Using PBEsol in VASP, we calculated the formation energy of one candidate at a time, looking among 16 crystals that contain sodium for a value of -1.267 eV/atom within 0.100 eV/atom. Earlier calculations had given the mean nearest-neighbour distance for every candidate. These values are collected in the following table.

| candidate | mean nearest-neighbour distance (Å) |
|---|---|
| NaNb4O5F (P4/mmm) | 2.15 |
| NaLiFe2Sb2 (P4mm) | 2.70 |
| Na3Ta2NbB2O12 (Amm2) | 1.82 |
| Na2HgO2 (I4/mmm) | 2.13 |
| Na2O (antifluorite) | 2.39 |
| NaLi3Nb4N8 (R-3m) | 2.14 |
| NaH3SeO5 (Cc) | 1.39 |
| Na3Cr3GeO8 (P2/m) | 2.03 |
| NaSbS3 (R3c) | 2.52 |
| NaBF4 (Cmcm) | 1.56 |
| Na2GeO2 (P2_12_12_1) | 2.04 |
| Na2Li2ScNbN4 (Pm) | 2.08 |
| Na3LiVInO6 (P1) | 1.92 |
| NaLi2Co3O6 (C2/m) | 1.96 |
| NaVS2 (R-3m) | 2.52 |
| NaPF6 (Fm-3m) | 1.71 |

The choice was guided by earlier results for crystals that contain sodium: among them, a larger mean nearest-neighbour distance mostly came with a higher formation energy.

A first run was made for NaPF6, giving -2.782 eV/atom. Since the value was below the target, the search moved to a larger mean nearest-neighbour distance with Na2O, at 2.39 Å, which gave -1.239 eV/atom. The value was close enough to -1.267 eV/atom, and the search stopped with this crystal.